**Searching crystals that contain aluminium for a target transverse speed of sound**

Which of 9 crystals that contain aluminium has a transverse speed of sound of 2.325 km/s, within 0.100 km/s? The transverse speed of sound is calculated with PET-OMat-S in UPET 0.3.1, one candidate at a time.

Known mean nearest-neighbour distances of the candidates, from earlier calculations:

| candidate | structure | mean nearest-neighbour distance (Å) |
|---|---|---|
| AlFe6Si | R-3m | 2.41 |
| YSc8AlGa2N12 | C2/m | 2.19 |
| Al3InAg4Te8 | C2 | 2.71 |
| AlInAu2O4 | R-3m | 2.07 |
| Al2FeBiO6 | R3 | 1.96 |
| TaNbAl12W2 | Pmmm | 2.71 |
| Al4InN5 | Immm | 2.03 |
| ZrHfAl2Fe2 | P-62m | 2.57 |
| Al2NiCu | Imm2 | 2.50 |

In earlier results for crystals that contain aluminium, mean nearest-neighbour distances and transverse speeds of sound mostly move in opposite directions, a larger mean nearest-neighbour distance going with a lower transverse speed of sound. This guides the choice.

The first candidate is AlFe6Si, with a transverse speed of sound of 3.232 km/s. Too high. Next is ZrHfAl2Fe2, whose mean nearest-neighbour distance is larger (2.57 Å). Result: 2.380 km/s. This is the crystal sought. The search took two runs.